The question here is which of 10 single layers has an ionisation energy of 5.668 eV to within 0.040 eV. We calculate the ionisation energy candidate by candidate with HSE06, using VASP. Structural relaxation was carried out separately, with PBEsol, ahead of these calculations.

We start from the band gap values of the candidates, which earlier calculations have already provided.

\begin{tabular}{lr}
\hline
candidate & band gap (eV) \\
\hline
CuSbBr4 & 1.92 \\
Hf2Pt2Se3S5 & 1.68 \\
MgBr2 & 6.11 \\
Zr4TeSeS6 & 0.93 \\
BN & 5.62 \\
GaN & 3.58 \\
Ga2In4TeSe5 & 2.02 \\
GeSnBi4Se8 & 0.89 \\
AlBP2 & 2.35 \\
AlN & 4.04 \\
\hline
\end{tabular}

Earlier results for single layers show that those with a larger band gap mostly have a higher ionisation energy, and we use this to guide the choice among them.

First in line is BN. Its ionisation energy is 6.619 eV. The result exceeds the target, which points to a smaller band gap. We therefore take AlN (4.04 eV) and obtain 6.128 eV. A straight line through the last two results puts the target at a band gap of about 2.56 eV. Of the candidates left, AlBP2 comes nearest, with 2.35 eV, and it gives 5.670 eV. This is close enough to 5.668 eV to satisfy the tolerance, and we take this crystal as the result.